### Finding the biaxial strain in the (0001) plane that gives SiGe (wurtzite) the wanted density

Here's the question: at which biaxial strain in the (0001) plane does the density of SiGe (wurtzite) reach 3.75 g/cm³, to within 0.01 g/cm³? We answer it with PBEsol calculations in Quantum ESPRESSO. Before guessing, remember that the setting can only be 0, +1.2, +2.4 and +3.6 %, because those are the runs we are able to do.

Starting with 0 %, the result is 3.95 g/cm³. We are too high at this point. The physics helps here: stretching a crystal usually lowers its density. So we move to +2.4 %, and that gives 3.79 g/cm³. That went the right way but not far enough, so we go on to +3.6 %, which gives 3.72 g/cm³. That leaves us with no match. The neighbours +2.4 % and +3.6 % straddle 3.75 g/cm³ without either meeting the tolerance. Closest is +3.6 %, with 3.72 g/cm³. If we just draw a straight line between their results, it reaches 3.75 g/cm³ around +3.1 %.